Which of 12 crystals that contain lanthanum has an elastic constant C44 of 20.67 GPa, within 2.00 GPa? The search answers this by calculating one candidate at a time with PET-OMat-S in UPET. The following table gives the volume per atom of each candidate. The values come from earlier calculations.

```
candidate,volume per atom (Å³)
LaAlGa (P-6m2),24.65
La2TeS2 (P-3m1),30.55
La2Sn (P6_3/mmc),32.09
La2Pt3Ru3B4 (P6/mmm),14.20
LaVSO2 (P4/mmm),15.46
LaTiAl4 (P6/mmm),20.33
La2Ge (P6_3/mmc),28.40
LaLuFe4 (F-43m),16.43
LaZnAg (P-6m2),23.90
La3AlGe (Pm-3m),37.53
LaY (R-3m),34.47
LaP (rock salt),27.71
```

For crystals that contain lanthanum, earlier results link volume per atom and elastic constant C44. A higher value of one mostly comes with a lower value of the other. The choice of candidates follows this.

The search starts with La3AlGe. The result is 14.14 GPa.

Too low a value calls for a smaller volume per atom. The next candidate is La2Sn, at 32.09 Å³. The result is 24.20 GPa.

A linear estimate from the last two results gives a volume per atom of about 34.00 Å³. The closest remaining candidate is LaY, with 34.47 Å³. Its result is 21.38 GPa.

The result matches the target of 20.67 GPa within the tolerance. The search ends with this crystal.